Selection from crystals of four elements by density

Among 16 crystals of four elements, the aim is a density of 3.793 g/cm³ (tolerance 0.300 g/cm³). Candidates are calculated one by one using r2SCAN in the unnamed plane-wave code. The mean atomic mass of each candidate is already known and listed below.

```
candidate             mean atomic mass (u)
TiAlCoRh (P4mm)                         59
TaNbW2Se8 (Pm)                         106
AlB4As2P3 (R3m)                         31
AlCuSeS (R3m)                           50
YPt2SnP (P4/nmm)                       126
AlGaBiAs (R3m)                          95
NiIr2RuSi8 (Cmmm)                       64
TiIrWMo (F-43m)                        130
Zr2AlRh4Pb (R-3m)                      104
Li4Zn4AsP3 (P-43m)                      38
Zn4SiGeO8 (I-4)                         35
Zn4AlInO7 (P6_3/mmc)                    40
NaLi2Bi3S6 (C2/m)                       71
NiIrSiGe (Pmm2)                         88
Cu2HgGeS4 (I-42m)                       66
Zn3CdSe2S2 (R3m)                        66
```

The choice of the next candidate follows a trend seen in earlier results for crystals of four elements: a higher mean atomic mass mostly accompanies a higher density.

Starting with NiIrSiGe, we obtain a density of 11.069 g/cm³.

Too high: the next candidate needs a lower mean atomic mass. AlB4As2P3, at 31 u, yields 3.678 g/cm³.

No further candidates need to be examined, since this crystal meets the tolerance.